We asked at which strain along [0001] under uniaxial stress the mean nearest-neighbour distance of K3NaCr2O8 (P-3m1) reaches 1.9312 Å, to within 0.0008 Å, and answered this with PBE calculations in Quantum ESPRESSO. The setting can take only the values -3, -2, -1 and 0 %, and no other values were available for the calculations.

Starting at 0 %, we obtain 1.9366 Å. At this point the value is too high. It is known that stretching a crystal usually moves its atoms apart. Following this, we chose -1 %, which gives 1.9312 Å. This value is close enough to the target of 1.9312 Å, and no further runs are needed.